**TiN (rock salt): finding the strain along [111] under uniaxial stress for a given Fermi velocity**

Target: a Fermi velocity of 6.94 ×10⁵ m/s for TiN (rock salt), within 0.01 ×10⁵ m/s. Variable: strain along [111] under uniaxial stress. Method: PBE in Quantum ESPRESSO 7.5. Only the following settings are available: -0.8, 0, +0.8 and +1.6 %.

The first run is at +1.6 %. It gives 6.89 ×10⁵ m/s. The first run used a setting at one end of the range. Its result was too low. Only settings on one side remain. The next run uses 0 % and gives 6.99 ×10⁵ m/s. From the last two runs, a straight line puts the target at about +0.80 %. At +0.8 % the value is 6.94 ×10⁵ m/s. This lies within the tolerance. The search ends.